Finding the strain along [100] under uniaxial stress that gives As2S3 (P-1) a chosen band gap

Which strain along [100] under uniaxial stress gives As2S3 (P-1) a band gap of 2.495 eV, within 0.006 eV? We find out by calculation with HSE06@PBE in GPAW 26.7.0. The geometries come from an earlier relaxation with PBE+D3(BJ). Runs are available only at -2.25, -1.5, -0.75 and 0 %.

First run: at 0 %, the result is 2.376 eV. The search starts at the edge of the range of settings. That first value is already too low. So every remaining candidate lies on one side. Next comes -1.5 %. The result is 2.436 eV. The direction was correct. The step was too short. At -2.25 %, further along, the value is 2.495 eV. This falls within the tolerance. No further runs are needed.